At which biaxial strain in the (001) plane does the mean nearest-neighbour distance of Cr2CoO4 (spinel) reach 1.952 Å, within 0.001 Å? Calculations with PBEsol in GPAW are used to answer this. Calculations are available at -2.4, -1.6, -0.8 and 0 % and at no other settings.

Starting at 0 % gives a value of 1.966 Å. The value so far is too high. Since stretching a crystal usually moves its atoms apart, the next setting is −0.8 %, which gives 1.961 Å. A straight line through the last two runs reaches the target at about −2.24 %. The nearest available setting is −2.4 %, which gives 1.952 Å. This lies within the tolerance of the target, and the search ends after three runs.